The question addressed was at what strain along [001] under uniaxial stress the volume per atom of ZrNiPt2Si4 (Pm) would be 15.719 Å³, with a tolerance of 0.006 Å³. It was answered by a series of PBE calculations in SIESTA. Runs were possible only at the following settings: -2.4, -1.2, 0, +1.2 and +2.4 %.

The first run, at 0 %, gave 15.743 Å³. The current value was too high, and because stretching a crystal usually gives it more volume, the search turned to the side this implied. At -1.2 % the result was 15.716 Å³. As this was within the tolerance, the search stopped at that point. Interpolating between the runs, the setting for precisely 15.719 Å³ was estimated at about -1.07 %.